Screening crystals that contain indium for a target volume per atom

Which of 12 crystals that contain indium has a volume per atom of 12.54 Å³, to within 0.70 Å³? To answer this, the volume per atom is calculated candidate by candidate with PET-OMAD-S, using UPET 0.3.1. The following table lists the mean atomic mass of each candidate, which is already known.

| candidate | mean atomic mass (u) |
|---|---|
| In3SbPN (P3m1) | 85 |
| AlIn2P3 (I-4m2) | 58 |
| ScInO3 (R3c) | 42 |
| Li3In2 (R-3m) | 50 |
| GaIn3Sb3As (Amm2) | 107 |
| GaInAs2 (Cm) | 84 |
| In4Te2SeS (Fmm2) | 103 |
| Li6AlIn5 (P3m1) | 54 |
| Sc2GaInN4 (R-3m) | 41 |
| GaIn3P4 (P-43m) | 67 |
| Ga2In3Sb4P (R3m) | 100 |
| InAg2IN2 (I-4m2) | 81 |

The choice of candidate follows a trend seen in earlier results for crystals that contain indium: where the mean atomic mass is higher, the volume per atom is mostly larger as well.

The search starts with Li3In2, whose volume per atom is calculated to be 18.42 Å³. The result is above the target, so we continue with Sc2GaInN4, a candidate with a lower mean atomic mass (41 u), and obtain 11.06 Å³. From the last two results on a straight line, the target lies at about 43 u in mean atomic mass. The run on ScInO3 (42 u) gives 12.17 Å³. This crystal thus meets the target within the tolerance, which concludes the search after three runs.